Here the candidates are 9 crystals that contain vanadium, and the target is a formation energy of -0.56 eV/atom within 0.05 eV/atom. We compute it with PBEsol in SIESTA for one crystal at a time.

The mean nearest-neighbour distance of every candidate is already known from previous calculations. The values are collected here:

| candidate | structure | mean nearest-neighbour distance (Å) |
|---|---|---|
| ZrV3N4 | Cmmm | 2.08 |
| V2N | rutile | 1.95 |
| Ta2VN3 | P-6 | 2.05 |
| CsV2P2 | I4/mmm | 2.61 |
| TiVW2S8 | Cmm2 | 2.32 |
| NbVCN | P3m1 | 2.11 |
| VPtTe4 | P-3m1 | 2.71 |
| VZn2Au | P4/mmm | 2.68 |
| HfV3Si4 | Pm | 2.45 |

Earlier results for crystals that contain vanadium show that those with a larger mean nearest-neighbour distance mostly have a higher formation energy. We use this to decide which candidate to try next.

The first candidate is Ta2VN3, and its formation energy comes out as -1.47 eV/atom. As the value falls short of the target, the next candidate is chosen with a larger mean nearest-neighbour distance. This is CsV2P2 (2.61 Å), which yields -0.57 eV/atom. We have found the crystal we were looking for, after two runs.